We ask at which pressure the lattice parameter c of CaZrI2O2 (P4mm) reaches 8.9928 Å, within 0.0200 Å, and answer with PBE+D3(BJ) calculations in VASP 6.6.1. Runs are available at 0, 0.5, 1 and 2 GPa and at no other setting.

We start at 0 GPa and obtain 9.0976 Å. With the value too high, the study turns to the side that the physics favours, because pressure usually shortens the lattice parameters. It runs 0.5 GPa and obtains 8.9954 Å. With this the search reaches 8.9928 Å within the tolerance and stops.